### Selecting one of the crystals of space group R3m by its maximum zone-centre phonon frequency without LO shift

Which of 10 crystals of space group R3m has a maximum zone-centre phonon frequency without LO shift of 609 cm⁻¹, within 20 cm⁻¹? The maximum zone-centre phonon frequency without LO shift is calculated for one candidate at a time with PBEsol in Quantum ESPRESSO. The following table lists the candidates with their mean atomic mass, which is known beforehand.

\begin{tabular}{lr}
\hline
candidate & mean atomic mass (u) \\
\hline
YGaN2 & 47 \\
Sc2CdO4 & 38 \\
Li2ZnCdP2 & 42 \\
GaAsO3 & 39 \\
MgCdTe2 & 98 \\
BaSrPI & 96 \\
InCdPS & 73 \\
ScAlIn2N4 & 45 \\
PbTiO3 & 61 \\
MgScGaO4 & 29 \\
\hline
\end{tabular}

A guide for the search comes from earlier results for crystals of space group R3m. Within this group, a higher mean atomic mass mostly goes with a lower maximum zone-centre phonon frequency without LO shift. Li2ZnCdP2 is calculated first, and its maximum zone-centre phonon frequency without LO shift is 392 cm⁻¹. The result lies below the target, which points to a lower mean atomic mass. The next candidate is MgScGaO4, with 29 u, and it gives 664 cm⁻¹. Joining the last two results by a straight line gives a mean atomic mass of roughly 32 u for the target. The nearest candidate left is Sc2CdO4 (38 u), and it gives 608 cm⁻¹. The result matches the target of 609 cm⁻¹ within the tolerance, and this crystal is the one sought. The search ends after three runs.